The question is at which thickness of a film with (110) faces the ionisation energy of LiI (rock salt) reaches 6.637 eV, within 0.010 eV. It is answered by HSE06@PBE calculations in GPAW. The crystal structures had been relaxed with PBE before these calculations. The runs are restricted to 4.3, 8.5, 12.8 and 17 Å.

At 12.8 Å, a value of 6.563 eV is found in the first run.
This lies below the target. To see which way to go, a second run is made at 4.3 Å, which gives 6.745 eV.
The target lies between the results at 4.3 Å and 12.8 Å, so 8.5 Å is tried next. It gives 6.632 eV.
This result is accepted, as it falls within the tolerance of the target. The search required three runs.